**Searching among crystals that contain arsenic for a target effective electron mass**

This section identifies a crystal among 9 crystals that contain arsenic whose effective electron mass equals 0.23 mₑ within 0.04 mₑ. Each candidate is calculated in turn with GLLB-SC in GPAW. The crystal structures come from a prior relaxation with r2SCAN+D3(BJ).

We list the band gap of all candidates, taken from earlier calculations, in the table below.

| candidate | structure | band gap (eV) |
|---|---|---|
| As2O3 | Fd-3m | 6.55 |
| Cd2AsPSe6 | R3 | 2.03 |
| ScAsTeSe2 | R3m | 0.52 |
| AsPO4 | Pnma | 7.71 |
| SbAsS2I2 | Pmc2_1 | 2.47 |
| SbAsS3 | C2/m | 1.41 |
| AsI3 | R-3 | 3.32 |
| SbAsS2I2 | P2_1/m | 2.45 |
| AsSI | Pnma | 2.26 |

For crystals that contain arsenic, a larger band gap mostly goes with a larger effective electron mass in earlier results. We use this trend to choose the next candidate.

For SbAsS2I2 (P2_1/m), the first candidate, the calculation gives 0.36 mₑ.

The value exceeds the target. We therefore choose Cd2AsPSe6, whose band gap is smaller at 2.03 eV, and obtain 0.21 mₑ.

The crystal thus meets the target of 0.23 mₑ, and no further candidate is needed.